For Ti3Co3SiGe2 (P-6), which biaxial strain in the (0001) plane brings the mean nearest-neighbour distance to 2.424 Å, within 0.001 Å? Each trial is a PET-MAD-S 1.6 calculation in UPET. The available settings are -1, 0, +1 and +2 %. There are no runs at any other setting.

We start at 0 %. That gives 2.405 Å.

We know that stretching a crystal usually moves its atoms apart. With the current value too low, that points to +2 %, and the run there gives 2.424 Å.

This lies within the tolerance of the target, and the search is done.